Finding the strain along [100] under uniaxial stress that gives NiCuAg4Sn2 (Pm) the wanted transverse strain

At which strain along [100] under uniaxial stress does the transverse strain of NiCuAg4Sn2 (Pm) reach 0.15 %, within 0.03 %? I answer this question with PET-OMat-S calculations in UPET. The settings at which I am able to carry out runs are -1, -0.5, +0.5 and +1 %.

A run at +0.5 % comes first, and it yields -0.19 %.

My result is too low at this point. Since a crystal that is stretched in one direction usually shrinks across it, the next setting should be -0.5 %. It gives 0.16 %. With this I have reached 0.15 % within the tolerance, after two runs in all.